At which biaxial strain in the (100) plane does the density of LaVO4 (I4_1/amd) come to 4.563 g/cm³, within 0.009 g/cm³? This was determined from PET-OMat-S calculations in UPET. The available settings are limited to -1, 0, +1 and +2 %.

Starting at +2 %, the result is 4.380 g/cm³.

The value so far is too low. Since stretching a crystal usually lowers its density, the next run uses 0 %, which gives 4.502 g/cm³.

From a straight line through the two most recent results, the target should be met near -1.0 %. The run was made at -1 %, the nearest possible setting, giving 4.564 g/cm³.

The result is close enough to the target of 4.563 g/cm³, and three runs were needed in total.

The runs are summarized in the following table, in chronological order.

| strain (%) | density (g/cm³) |
|---|---|
| 2 | 4.380 |
| 0 | 4.502 |
| -1 | 4.564 |